We calculate the elastic constant C44 of 9 crystals that contain aluminium one after another, with PET-OMat-S in UPET, until one lands within 3.00 GPa of 34.47 GPa.

Earlier calculations give the formation energy of each candidate:

```
candidate,formation energy (eV/atom)
Al2InP3 (P3m1),-0.471
ZrTaAlC (P6_3mc),-0.645
Al3Sb2As (I-4m2),-0.233
LiAlCo4Se8 (F-43m),-0.471
Ti5Al10Rh (P4mm),-0.472
Al3RhN (Pm-3m),-0.496
Ta5AlC6 (P-3m1),-0.480
AlAgTe2 (P-4m2),-0.344
Al4RhRu3 (Im-3m),-0.761
```

Earlier results for crystals that contain aluminium show a trend: as the formation energy grows, the elastic constant C44 mostly falls. This trend steers the choice of the next candidate. For AlAgTe2, the first candidate, the calculation gives 21.08 GPa. The result stays under the target. The next candidate, Al2InP3, has a lower formation energy (−0.471 eV/atom) and gives 35.72 GPa. This crystal meets the target of 34.47 GPa. The search ends after two runs.